Which of 8 crystals of space group I4/mmm that contain hydrogen has a band gap of 0.5 eV, within 0.1 eV? The band gap is calculated with PBEsol in SIESTA 5.4.2 for one candidate at a time. Earlier calculations provide the volume per atom for every candidate, as collected in the following table.

| candidate | volume per atom (Å³) |
|---|---|
| K2CaH4 | 19.026 |
| K2MgH4 | 15.461 |
| K2ZnH4 | 14.041 |
| Ca2CdH6 | 10.932 |
| Ca2ZnH6 | 9.753 |
| Na4LiH5 | 12.774 |
| TiH2 | 6.965 |
| Ca2HgH6 | 10.919 |

Among crystals of space group I4/mmm that contain hydrogen, a larger volume per atom has mostly gone with a larger band gap in earlier results, and this guides the search. For Na4LiH5, the first candidate, the result is 3.5 eV. Too high a result calls for a smaller volume per atom, and Ca2ZnH6, with 9.753 Å³, gives 0.5 eV. Since this is within the tolerance of the target value, this crystal is the one that was looked for, found after two runs.